# Density of Li3Ni2SbO6 (C2/c) as a function of biaxial strain in the (100) plane

Target: a density of 4.886 g/cm³ for Li3Ni2SbO6 (C2/c), within 0.008 g/cm³. Variable: biaxial strain in the (100) plane. Method: PBE in VASP. The set of possible settings is fixed. It consists of -0.75, 0, +0.75 and +1.5 %.

A first calculation at 0 % yields 4.997 g/cm³. Because stretching a crystal usually lowers its density and the current value is too high, the next setting to try is +1.5 %. This yields 4.890 g/cm³. The result is close enough to the target 4.886 g/cm³. No further run is needed.